**Share of F replaced by Cl and the volume per atom of InHF2 (P4/mmm)**

At which share of F replaced by Cl does the volume per atom of InHF2 (P4/mmm) reach 19.26 Å³, within 0.40 Å³? Calculations with PBEsol in SIESTA answer this. The calculations can be done at 0, 25, 50, 75 and 100 % only.

The search begins at 100 %, with a result of 24.52 Å³. The search started from an extreme setting. That run gave a value that was too high. All remaining settings therefore lie on one side. The next choice was 75 %, which gave 22.32 Å³. The last two runs define a straight line. It meets the target near 40 %. The nearest setting we can use is 50 %, which gives 20.15 Å³. The direction was right, the step too short. A run at 25 % goes further and gives 18.32 Å³. Between the neighbouring settings 25 % and 50 %, the result passes the target of 19.26 Å³. Neither result is within the tolerance. The closest value is 20.15 Å³, from 50 %. A straight line between the two points meets the target at about 38 %.